# Searching crystals that contain nickel for a target density

To find which of 14 crystals that contain nickel reaches a density of 5.959 g/cm³ within 0.100 g/cm³, the candidates are calculated in turn with SevenNet-l3i5 in SevenNet 0.13.0.

The following table gives the mean atomic mass of every candidate, which is known in advance.

\begin{tabular}{lrr}
\hline
candidate & structure & mean atomic mass (u) \\
\hline
NiPd2IrGe2 & P-4m2 & 101.50 \\
Fe4Co3Ni & Pmm2 & 57.36 \\
Mn2Ni4HgGe & R-3m & 77.23 \\
SrZrNi4P4 & C2/m & 53.75 \\
Al5Ni2Cu2Pt & P3m1 & 57.45 \\
Ni3Sb & Cu3Au type & 74.46 \\
Al4Co2NiIr & Pmm2 & 59.59 \\
CoNi2Cu & P2/m & 59.97 \\
Ti2TaNbAl8Ni4 & Fmm2 & 51.26 \\
Ni3Pb2S2 & R-3m & 93.51 \\
Ni3Ru & Pmmn & 69.29 \\
HfTiNiSi2 & I-4m2 & 68.24 \\
Ni2Ge & Pnma & 63.34 \\
AlNi2 & I4/mmm & 48.12 \\
\hline
\end{tabular}

Among crystals that contain nickel, a higher mean atomic mass has mostly gone with a higher density in earlier results. This trend guides the choice of candidates.

1. The first candidate is Ni3Pb2S2, with a calculated density of 8.510 g/cm³.
2. Since the value is too high, a candidate with a lower mean atomic mass is chosen next. This is HfTiNiSi2, whose mean atomic mass is 68.24 u, and its result is 7.496 g/cm³.
3. The result is above the target. The search therefore moves to a crystal with a lower mean atomic mass, SrZrNi4P4 (53.75 u), which gives 6.237 g/cm³.
4. The last two results, joined by a straight line, meet the target at a mean atomic mass of about 50.55 u. Of the remaining crystals, Ti2TaNbAl8Ni4 (51.26 u) is closest. It gives 5.937 g/cm³.

This crystal is the one that was looked for, so the search ends here.